For BN (wurtzite), the pressure is adjusted until the minimum direct gap comes to 10.332 eV, within 0.007 eV. The minimum direct gap is calculated with G0W0@PBE in VASP 6.6.1. Before these calculations, all structures had been relaxed with PBEsol. Runs are available only at 0, 3, 6 and 9 GPa.

Run one is at 0 GPa and gives 10.244 eV. The starting setting was the most extreme one available. Its value fell short of the target. Settings on the far side do not exist, so the search moved the other way. With 3 GPa, the value is 10.290 eV. A linear estimate from the last two runs puts the target near 5.7 GPa. The closest setting is 6 GPa, which gives 10.334 eV. The search finished after three runs. The last result is within the tolerance.